The biaxial strain in the (0001) plane at which SiGe15 (P3m1) attains a density of 4.858 g/cm³, within 0.020 g/cm³, is sought through calculations with GFN1-xTB in tblite 0.8.0. The computed data cover only the settings -2.4, -1.2, 0, +1.2 and +2.4 %.

The search starts at 0 %, with 4.789 g/cm³.

It is known that stretching a crystal usually lowers its density. As the value obtained so far is too low, −2.4 % is chosen next and yields 4.945 g/cm³.

By a straight line through the two latest runs, the target lies at about −1.1 %, so −1.2 % is next, giving 4.867 g/cm³.

The target of 4.858 g/cm³ is thus met within the tolerance.